In2Au (antifluorite): matching a target density through the biaxial strain in the (001) plane

For In2Au (antifluorite), we looked for the biaxial strain in the (001) plane at which the density was 9.73 g/cm³, give or take 0.01 g/cm³. We ran PET-OMat-S in UPET at one setting after another. We restricted ourselves to -0.8, 0, +0.8 and +1.6 %, because no calculations could be carried out at any other setting.

We started at 0 % and got 9.65 g/cm³. At this point the value was too low. We knew that stretching a crystal usually lowers its density, so we chose −0.8 % as the next setting, on the side that this pointed to. It gave 9.73 g/cm³. That was close enough, and the search ended here.